# Which biaxial strain in the (0001) plane gives the density of states near the Fermi level we want for VWSe2S2 (P3m1)

We want the biaxial strain in the (0001) plane at which VWSe2S2 (P3m1) has a density of states near the Fermi level of 0.561 states/eV per atom, to within 0.006 states/eV per atom. To find it we run LDA in SIESTA at several settings. We did not relax the structures again here. They come from an earlier relaxation with rev-vdW-DF2. The setup allows runs at -1.2, 0, +1.2 and +2.4 % and at nothing in between.

Starting point: 0 %, which gives 0.535 states/eV per atom. We are below the target and do not yet know which way to move. So the next run is at -1.2 %, which gives 0.564 states/eV per atom. That meets the target of 0.561 states/eV per atom within the tolerance, so no further runs are needed. By interpolation between the runs, 0.561 states/eV per atom exactly corresponds to about -1.08 %.